We search 15 arsenic-doped crystals for one with a substitution energy of 1.580 eV, within 0.100 eV, and calculate the substitution energy with PET-OMAD-S+D3(BJ) in UPET for one candidate at a time. The table shows the change in volume per atom of every candidate, taken from earlier calculations.

```
candidate  crystal structure                                                                 defect  change in volume (%)
W4SeS7                  P3m1                                             As-doped, cell of 48 atoms                 -0.11
HfSe2              CdI2 type  As-doped, −0.75% biaxial strain in the (0001) plane, cell of 27 atoms                 -0.21
WMo3S8                  Pmm2                                             As-doped, cell of 24 atoms                  0.60
GaS                     R-3m   As-doped, +2.4% biaxial strain in the (0001) plane, cell of 64 atoms                  0.03
Zn3Hg2S5                 R3m                                             As-doped, cell of 30 atoms                  0.91
Cd2SeS                  R-3m                                             As-doped, cell of 28 atoms                  0.78
Zn6Se5S                   Cm                                             As-doped, cell of 24 atoms                  0.03
Ti4GeC3                P-43m                                             As-doped, cell of 32 atoms                 -0.06
CdS              zinc blende                                             As-doped, cell of 32 atoms                  0.81
In2SbP                 P-4m2                                             As-doped, cell of 32 atoms                 -1.28
Si7Ge2C3                  Cm                                             As-doped, cell of 36 atoms                  0.16
WMoSe4                 P-6m2                                             As-doped, cell of 24 atoms                 -0.42
MoSeS                  P-6m2                                             As-doped, cell of 24 atoms                  0.50
Hg4Te3S                P-43m                                             As-doped, cell of 32 atoms                 -1.50
Mo2TeSe3                P3m1   As-doped, −1.5% biaxial strain in the (0001) plane, cell of 54 atoms                 -0.22
```

The search relies on earlier results for arsenic-doped crystals, in which a larger change in volume per atom mostly comes with a higher substitution energy.

The first candidate is As-doped W4SeS7, and its substitution energy comes out at 1.032 eV. We are below the target and move to a larger change in volume per atom: As-doped Si7Ge2C3, at 0.16 %, yields 0.087 eV. As-doped Si7Ge2C3 does not follow the rule of thumb: its result moves away from the target. Other factors besides change in volume per atom play a part, and we keep searching. We are below the target and move to a larger change in volume per atom: As-doped Zn3Hg2S5, at 0.91 %, yields 2.576 eV. A linear estimate from the last two results suggests a change in volume per atom of roughly 0.61 %. The closest remaining candidate is As-doped WMo3S8, with 0.60 %, whose calculation yielded 1.741 eV. The linear estimate through the last two points is a change in volume per atom of 0.54 %. The nearest candidate still open is As-doped MoSeS, with 0.50 %. The result is 1.553 eV. This crystal meets the criterion, and the search closes.